Runs with PBEsol in VASP are used to pin down the biaxial strain in the (100) plane at which the density of Ba2HfTiO6 (P4/mmm) equals 7.28 g/cm³, to within 0.01 g/cm³. For reference, the available settings are 0, +0.5, +1 and +1.5 %, and no others.

First run at 0 %: 7.33 g/cm³.

+0.5 % was chosen next because stretching a crystal usually lowers its density and the last value was too high. It comes out at 7.28 g/cm³. This meets the target of 7.28 g/cm³ to within the tolerance, and the search ends.